Out of 9 crystals of three elements, we wanted the one whose mean nearest-neighbour distance is 2.617 Å, give or take 0.030 Å. Each candidate was calculated in turn with r2SCAN+D3(BJ), using the unnamed plane-wave code. For each candidate, the mean atomic mass is already known, as listed below.

| candidate | structure | mean atomic mass (u) |
|---|---|---|
| ZnGeO3 | R-3 | 37 |
| In2CS | P3m1 | 68 |
| Lu2GeTe | I-42d | 138 |
| Pt3TeSe5 | R3 | 123 |
| MgBi2O6 | C2/m | 60 |
| LiNbO3 | R-3 | 30 |
| Cu2PS4 | I-42m | 41 |
| AlGa7P8 | P-4m2 | 48 |
| NbAlO4 | Pbcn | 31 |

For crystals of three elements, earlier results suggest a trend: the mean atomic mass and the mean nearest-neighbour distance tend to rise together, so those with a higher mean atomic mass mostly have a larger mean nearest-neighbour distance. This guides which one to pick. For the first run I took NbAlO4, and the result is 1.879 Å. Too low, so the next choice is a crystal whose mean atomic mass is higher. That is Pt3TeSe5, at 123 u, and it comes out at 2.533 Å. The last two results, joined by a straight line, reach the target at a mean atomic mass near 135 u. Lu2GeTe is the nearest remaining candidate, at 138 u, and comes out at 2.766 Å. So the search ends here with no hit. It is worth seeing how that conclusion is reached. The results and the guiding rule together say the wanted crystal should have a mean atomic mass between 123 u and 138 u, and when I checked the candidates we had not run yet, none of them fell between those values. The closest result was Pt3TeSe5's, at 2.533 Å.